# Finding the biaxial strain in the (001) plane that gives Al2AsP (Cm) a chosen strain normal to the plane

The aim here is to find the biaxial strain in the (001) plane at which the strain normal to the plane of Al2AsP (Cm) reaches −0.57 %, to within 0.08 %. This was done with calculations using PET-OMat-S in UPET. In practice, runs were possible at the following settings and no others: -1.6, -0.8, +0.8 and +1.6 %.

The first run, at +1.6 %, gives −0.78 %.
It is known that a crystal that is stretched in a plane usually gets thinner across it. As the result up to this point was too low, this pointed towards −0.8 %, which gave 0.40 %.
The last two runs, joined by a straight line, point to about +1.17 %. At +0.8 %, the closest setting to that, the value is −0.40 %.
None of the available settings met the tolerance. The target, −0.57 %, lies between the results for +0.8 % and +1.6 %, two neighbouring settings, and +0.8 % comes closest with −0.40 %. Drawing a straight line between the two results gives an estimate of about +1.16 % for the target.